Calculations with MACE-MPA-0+D3(BJ) in MACE are made for one candidate after another, to find which of 13 crystals of two elements has a bulk modulus of 28.3 GPa within 6.0 GPa. From earlier calculations, the candidates have the following values of mean nearest-neighbour distance.

```
candidate    structure  mean nearest-neighbour distance (Å)
SrO          rock salt                               2.5765
Lu2O3             R-3c                               2.1685
SeI2            rutile                               2.8197
Bi2S3             R-3m                               2.7779
ZnS           wurtzite                               2.3322
AlN        zinc blende                               1.8965
TiO2          I4_1/amd                               1.9469
SiO2            P3_121                               1.6240
GaSb       zinc blende                               2.6522
InSe          P6_3/mmc                               2.6596
CdSe       zinc blende                               2.6588
ScN           P6_3/mmc                               2.1352
AlSe               R3m                               2.4417
```

For crystals of two elements, previous results indicate that the bulk modulus is mostly lower where the mean nearest-neighbour distance is larger. Candidates are chosen accordingly.

The first candidate is SiO2, whose bulk modulus comes out as 37.9 GPa. The value lies above the target. The next candidate has a larger mean nearest-neighbour distance: TiO2, at 1.9469 Å, which gives 181.1 GPa. With TiO2, the value moved the wrong way, despite the guide. The mean nearest-neighbour distance does not account for everything, and further candidates are calculated. Since the result is too high, Bi2S3 is chosen next for its larger mean nearest-neighbour distance of 2.7779 Å. The result is 29.7 GPa. The crystal therefore meets the requirement, and the search stops after three runs.